**Status of the search among crystals that contain manganese for a wanted mean nearest-neighbour distance**

My aim is a crystal among 12 crystals that contain manganese with a mean nearest-neighbour distance of 2.556 Å, give or take 0.020 Å. I run SevenNet-l3i5 calculations in SevenNet 0.13.0 for one candidate after another.

The following table lists the known mean atomic mass for each candidate.

```
candidate,mean atomic mass (u)
MnRu2Si (Heusler),71.3
MnNi2Pt (Pmmm),91.9
Sc12MnCoTe4 (P-62m),64.7
MnCoNi6 (Amm2),58.3
MnFe3 (Cmmm),55.6
Mg3Mn2Cd3O8 (Pmm2),40.5
Mn3Ni3Sn2 (Amm2),72.3
MnCoBiSb3 (Pm),114.7
Y2Mn2O7 (Fd-3m),36.3
MnAl4Co2Ni (P4/mmm),42.4
MnZn (CsCl type),60.2
MnFePd6 (P4/mmm),93.7
```

I used a trend from earlier results for crystals that contain manganese. Those with a higher mean atomic mass mostly also have a larger mean nearest-neighbour distance.

The first calculation, for MnFePd6, gives 2.746 Å. The value is above the target. I therefore chose Mn3Ni3Sn2, with its lower mean atomic mass of 72.3 u, and got 2.506 Å. The value is below the target. I therefore chose MnNi2Pt, with its higher mean atomic mass of 91.9 u, and got 2.552 Å. This crystal is the one that matches the target of 2.556 Å, so the search is complete.